The question is which of 13 tantalum-doped crystals has a change in volume per atom of 1.24 %, within 0.09 %. We calculate the change in volume per atom one candidate at a time with PBEsol in VASP. Earlier calculations give the following distance to the site's neighbours for each candidate.

```
candidate  crystal structure                                                             defect  mean distance to neighbours (Å)
ScN                rock salt                                         Ta-doped, cell of 32 atoms                            2.152
MgTi2CdO6                 R3                                         Ta-doped, cell of 40 atoms                            1.996
HfTi2VO8                  Pm                                         Ta-doped, cell of 24 atoms                            1.934
CaN2                  I4/mmm                                         Ta-doped, cell of 24 atoms                            2.370
MoN2                P6_3/mmc                                         Ta-doped, cell of 24 atoms                            2.103
HfSiC2                   R3m                                         Ta-doped, cell of 28 atoms                            2.042
Hf2GeSnO8               Immm                                         Ta-doped, cell of 36 atoms                            2.007
Zr2HfN3                P-3m1                                         Ta-doped, cell of 24 atoms                            2.233
ScAl               CsCl type                                         Ta-doped, cell of 32 atoms                            2.842
NbO2                  I4_1/a                                         Ta-doped, cell of 24 atoms                            2.023
InP              zinc blende                                         Ta-doped, cell of 32 atoms                            2.422
NbCu3Se4               P-42m  Ta-doped, −3% biaxial strain in the (001) plane, cell of 32 atoms                            2.633
Hf2CN                   C2/m                                         Ta-doped, cell of 32 atoms                            2.246
```

Earlier work on tantalum-doped crystals gives a useful rule of thumb: larger distance to the site's neighbours, mostly smaller change in volume per atom. That is what steers the next pick.

First up is Ta-doped Hf2CN, with a change in volume per atom of −0.63 %. The result is below target, so a smaller distance to the site's neighbours is called for. Ta-doped HfTi2VO8 has 1.934 Å and comes out at 2.99 %. The straight line through the two most recent results hits the target at about 2.085 Å in distance to the site's neighbours. Nearest remaining is Ta-doped MoN2, at 2.103 Å, giving 1.07 %. A linear estimate from the last two points lands at about 2.088 Å for distance to the site's neighbours. The closest remaining candidate is Ta-doped HfSiC2 (2.042 Å), which gives −0.88 %. That went the wrong way. Ta-doped HfSiC2 does not follow the rule of thumb, which tells us distance to the site's neighbours is not all that counts. On with the search. Since the value is too low, we try Ta-doped MgTi2CdO6, which has a smaller distance to the site's neighbours of 1.996 Å. Result: 1.28 %. So this is the one, and the search ends here.